## Picking a crystal by its density of states near the Fermi level among crystals of space group Cm

The task: find, among 9 crystals of space group Cm, a crystal whose density of states near the Fermi level is 0.36 states/eV per atom within 0.01 states/eV per atom. We run WC in Quantum ESPRESSO 7.5, one candidate at a time. Before these calculations, the structures had been relaxed with r2SCAN.

This table gives the known mean atomic mass for every candidate.

| candidate | mean atomic mass (u) |
|---|---|
| SiGe2C | 46.34 |
| Ta5WN3 | 125.62 |
| Al4SbN3 | 33.96 |
| Ta5VN3 | 110.86 |
| SiPb2C | 113.62 |
| TaW3Mo2 | 154.06 |
| TiTa5N3 | 110.52 |
| Al4AsN3 | 28.11 |
| Zr2VWN4 | 59.16 |

We can use what is known for crystals of space group Cm. In earlier results, those with a higher mean atomic mass mostly had a higher density of states near the Fermi level, so that is how we pick.

Starting with TiTa5N3, we get 0.31 states/eV per atom.

That is too low, so the next pick has a higher mean atomic mass: Ta5WN3, at 125.62 u. It gives 0.46 states/eV per atom.

Drawing a line through the last two points, the target sits near a mean atomic mass of 115.55 u. SiPb2C comes closest with 113.62 u and gives 0.36 states/eV per atom.

That is close enough to 0.36 states/eV per atom. This crystal is the answer, and the search took three runs.